Calculations with PET-OMat-S, performed in UPET, are used to find the strain along [110] under uniaxial stress that brings the transverse strain of Ti2N (rutile) to -0.414 % within 0.040 %. The settings accessible to the calculations are restricted to -1.5, -0.75, +0.75 and +1.5 %.

The search is started at -1.5 %, which yields 0.322 %. The last value was found to be too high. This points to the side of -0.75 %, because a crystal that is stretched in one direction usually shrinks across it, and a value of 0.152 % was obtained with that setting. Assuming a linear dependence between the last two points, the target would be reached at about +1.75 %. At +1.5 %, the nearest setting available, -0.402 % is obtained. Since the deviation from -0.414 % is within the tolerance, this setting was accepted and the search was terminated after three runs.